I sought the share of Cd replaced by Hg at which the band gap of CdS (wurtzite) reaches 1.06 eV within 0.08 eV, using r2SCAN calculations in the unnamed code. Calculations can be carried out only at the following settings: 0, 33.3, 66.7 and 100 %.

The first run, at 0 %, gave 1.63 eV. Starting from an extreme setting gave a value that was too high. With every remaining setting on one side, 66.7 % was tried next, and the result was 0.43 eV. The last two runs, joined by a straight line, point to about 32 %. At 33.3 %, the closest available setting, I obtained 1.01 eV. With this value inside the tolerance, I stopped the search after three runs in total.